The question for Sc2O3 (R-3c) is at which share of Sc replaced by Al its Debye temperature reaches 692.3 K, within 20.0 K. We answer it with PBEsol calculations in the unnamed code. We cannot choose the setting freely, because runs are possible only at 0, 25, 50, 75 and 100 %.

At 50 %, the starting point, the result is 779.6 K. That is too high, and a single run does not show which way to move, so a second run follows at 0 %. It gives 680.3 K. This is within the tolerance of the target, so the search ends here. If we interpolate between the runs, the value 692.3 K itself is reached at roughly 6.0 %.